### Picking a crystal from crystals that contain caesium to match a set minimum direct gap

I want to find, among 15 crystals that contain caesium, one with a minimum direct gap of 4.123 eV within 0.100 eV. Each candidate is calculated separately with PBEsol in VASP.

Earlier calculations give the formation energy of each candidate, as listed below.

| candidate | structure | formation energy (eV/atom) |
|---|---|---|
| Cs5Br2Cl3 | Cmmm | -1.951 |
| CsTlP2S6 | Imm2 | -0.527 |
| Cs3P2Cl9 | P-3m1 | -1.317 |
| CsRbPt3S4 | Fmm2 | -0.760 |
| CsRbICl | P4mm | -1.795 |
| CsNa2P | Heusler | -0.180 |
| CsYSe2 | R-3m | -1.755 |
| CsAu3S2 | P-3m1 | -0.458 |
| Cs2PtGe2 | P-3m1 | -0.050 |
| CsNaMgSe2 | P-4m2 | -0.796 |
| Cs2NiF6 | Fm-3m | -2.249 |
| Cs3Rb5O4 | R3m | -1.020 |
| Cs2LiVO4 | Cmc2_1 | -2.328 |
| CsTiTlCl6 | P3m1 | -1.638 |
| Cs4H4Se3SO16 | P1 | -1.323 |

In earlier results for crystals that contain caesium, the minimum direct gap is mostly smaller when the formation energy is higher. This tells me which candidate to try.

I begin with CsTlP2S6 and get a minimum direct gap of 1.622 eV. The result is below the target. Next I try Cs5Br2Cl3, whose formation energy is lower (-1.951 eV/atom), and obtain 4.689 eV. I draw a straight line through the last two results. It meets the target at a formation energy near -1.688 eV/atom, so I take CsTiTlCl6, with -1.638 eV/atom, and get 2.175 eV. The straight line through the last two results crosses the target at a formation energy of about -1.881 eV/atom. I therefore calculate CsRbICl (-1.795 eV/atom), which gives 4.101 eV. With this I have found the crystal for the target of 4.123 eV after four runs.